The density of NiWO4 (P2/c) depends on the strain along [100] under uniaxial stress. Runs with r2SCAN in the unnamed code are used to find where it comes to 7.908 g/cm³, within 0.005 g/cm³. Runs can only be done at 0, +1, +2 and +3 %. Nothing in between is available.

The first run, at +1 %, gives 7.972 g/cm³. So far the result is too high. It is known that stretching a crystal usually lowers its density. This points to +2 % as the next setting, and it gives 7.941 g/cm³. The linear estimate from the last two runs puts the target near +3.1 %. We run at +3 %, the closest setting, and obtain 7.910 g/cm³. This meets the tolerance, which ends the search after three runs.